**The Young's modulus of crystals of space group I-4 and the search for a given value**

I searched 9 crystals of space group I-4 for a Young's modulus of 215 GPa, allowing 6 GPa. The calculations were made with SevenNet-0 in SevenNet 0.13.0, one candidate after another. As a starting point, here are the mean nearest-neighbour distances of the candidates from earlier calculations.

```
candidate	mean nearest-neighbour distance (Å)
SiGeSn2O8	1.80
YTaSi2O8	1.75
YV2InO8	1.85
Mg2SiSnP4	2.38
Mg2SiSnSb4	2.71
Si9C	2.15
Mg2SiSnN4	1.90
Mg2SiSnAs4	2.49
In5As4P	2.63
```

Earlier results for crystals of space group I-4 show that those with a larger mean nearest-neighbour distance mostly have a lower Young's modulus. I used this to guide the choice of candidates.

The first candidate was YV2InO8, for which the Young's modulus came out as 102 GPa.

The result being too low, the next candidate was YTaSi2O8, which has a smaller mean nearest-neighbour distance (1.75 Å). It gave 218 GPa.

This is the crystal I was looking for, so the search ends here.